This entry tracks a search for the strain along [100] under uniaxial stress that brings the uniaxial stress of ZnSiN2 (Pna2_1) to -4.264 GPa, within 0.400 GPa, using MACE-MPA-0+D3(BJ) calculations in MACE. Bear in mind that we can only look at -1.5, -0.75, +0.75 and +1.5 %, since those are the settings for which runs can be done here.

Starting from +1.5 %, the first result is 4.382 GPa. The value so far is too high. Since more stretching needs more tensile stress, the next setting to try is -0.75 %, which gives -2.175 GPa. A straight line through the last two runs reaches the target at about -1.47 %. The nearest available setting is -1.5 %, which gives -4.330 GPa. This is within the tolerance of the target, so the search stops here after three runs.